The Young's modulus of Cr (bcc) is to reach 357 GPa, within 1 GPa, by a suitable choice of pressure. Calculations with PBEsol in Quantum ESPRESSO find it. The available settings are limited to 0, 2, 4, 6 and 8 GPa.

A first run at 6 GPa yields 362 GPa. Too high. A single run does not tell the direction, so we try 8 GPa as well and get 368 GPa. Drawing a straight line through the last two points puts the target near 4.3 GPa. We run the nearest setting, 4 GPa, and get 356 GPa. This is within the tolerance, and the search stops here, after three runs.

The table below collects each run in turn, from first to last.

| pressure (GPa) | Young's modulus (GPa) |
|---|---|
| 6 | 362 |
| 8 | 368 |
| 4 | 356 |